Target: a volume per atom of 19.40 Å³ for MnSe (R-3m), within 0.04 Å³. Setting: biaxial strain in the (0001) plane. Method: PBE in GPAW 26.7.0. Calculations are available only at -2, -1, 0, +1 and +2 %.

We start at +1 %. This gives 19.82 Å³. The current result is too high. It is known that stretching a crystal usually gives it more volume. The search therefore moves to 0 %, which gives 19.61 Å³. Drawing a straight line through the last two results points to about −1.0 %. At the nearest setting, −1 %, the result is 19.39 Å³. The target is reached within the tolerance. In total, three runs were made.